## Tuning the minimum direct gap of SnC (P6_3mc) by strain along [0001] under uniaxial stress

Which strain along [0001] under uniaxial stress gives SnC (P6_3mc) a minimum direct gap of 0.788 eV, within 0.006 eV? Runs with PBEsol in VASP settle it. Runs are possible only at the following settings: 0, +0.5, +1 and +1.5 %.

At 0 % the result is 0.871 eV. Starting at the extreme setting left a value that is too high. Every remaining setting lies on one side. The next run uses +1 % and gives 0.789 eV. This meets the target of 0.788 eV within the tolerance, and the search ends after two runs.